The search described below seeks the strain along [001] under uniaxial stress at which MnCu7Sb4 (Amm2) has a uniaxial stress of -2.27 GPa, within 0.20 GPa, with every run done with PET-OMat-S in UPET. Runs are available at -2, -1, +1 and +2 % and at no other settings, which means the setting in question can only be one of these.

A first calculation at +1 % yields 1.04 GPa.

It is known that more stretching needs more tensile stress. With the current value too high, this pointed the search toward -2 %, and the run there gave -2.17 GPa.

The result is within the tolerance of the target, which concludes the search.